Setting the share of C replaced by Si for a given lattice parameter a of C (diamond)

Sought is the share of C replaced by Si at which C (diamond) has a lattice parameter a of 4.70 Å (within 0.09 Å). Calculations with MEAM in LAMMPS are used for this. Runs can be performed at the following settings only: 0, 62.5, 75 and 100 %.

At 0 %, a value of 3.56 Å is found in the first run.
Too low a value was returned by the first run, made at an extreme setting. This left settings on a single side, of which 62.5 % was taken next. It gave 4.68 Å.
The result lies close enough to the target, and no further runs are needed. In total, two runs were made.